The aim here is to find the pressure at which the density of MgSnBi2O6 (Cm) reaches 7.887 g/cm³, to within 0.030 g/cm³. This was done with calculations using PET-MAD-S 1.6 in UPET. Only a fixed set of settings was available for the calculations, namely 0, 2.5, 5 and 7.5 GPa, so the answer has to be one of these.

The search began with a run at 7.5 GPa, giving 8.465 g/cm³. It is known that pressure raises the density. As the result up to this point was too high, this pointed towards 5 GPa, which gave 8.290 g/cm³. A straight line through the last two runs reaches the target at about −0.8 GPa. The nearest available setting is 0 GPa, which gives 7.888 g/cm³. This is close enough to 7.887 g/cm³ to meet the tolerance, and so the search ended.